# Thickness of a film with (111) faces required for a chosen mean nearest-neighbour distance in Ni (fcc)

At what thickness of a film with (111) faces does the mean nearest-neighbour distance of Ni (fcc) reach 2.3813 Å, within 0.0010 Å? We answer this with LDA calculations in VASP. The settings open to us are limited to 4, 5.9, 7.9 and 9.9 Å.

The first run, at 5.9 Å, gives 2.4008 Å. The value lies above the target, so a second point at 4 Å was calculated to fix the direction. It gives 2.3817 Å. That meets the tolerance, and the search finishes after two runs.